The aim is to find, among 12 crystals of the Cu3Au type that contain tin, one with a Young's modulus of 180 GPa, within 6 GPa. Candidates are calculated one at a time with PBEsol in VASP.

Earlier calculations give the volume per atom for each candidate, as listed below.

```
candidate,volume per atom (Å³)
YSn3,25.1
CeSn3,24.9
ThSn3,25.8
Ni3Sn,12.4
Mg3Sn,22.0
Zn3Sn,17.4
Fe3Sn,13.1
Cu3Sn,13.8
Pd3Sn,15.7
SnPb3,29.2
Au3Sn,18.5
CaSn3,25.8
```

In earlier results for crystals of the Cu3Au type that contain tin, crystals with a larger volume per atom mostly show a lower Young's modulus, and the candidates are chosen accordingly.

1. The first candidate is SnPb3, with a Young's modulus of 35 GPa.
2. Too low. Next comes Zn3Sn, whose volume per atom is smaller at 17.4 Å³, and it gives 24 GPa.
3. Against the rule of thumb, Zn3Sn lies further from the target, which shows that volume per atom alone does not decide. The search continues. Ni3Sn follows, as its volume per atom of 12.4 Å³ is smaller and the last result was too low. The result is 230 GPa.
4. Drawing a straight line through the last two results points to a volume per atom of about 13.6 Å³. Cu3Sn, with 13.8 Å³, is nearest among those left and gives 123 GPa.
5. The last two results, joined by a straight line, suggest a volume per atom near 13.1 Å³. Next is Fe3Sn (13.1 Å³), the closest remaining, with 184 GPa.

The search is complete, since this crystal's result is within the tolerance.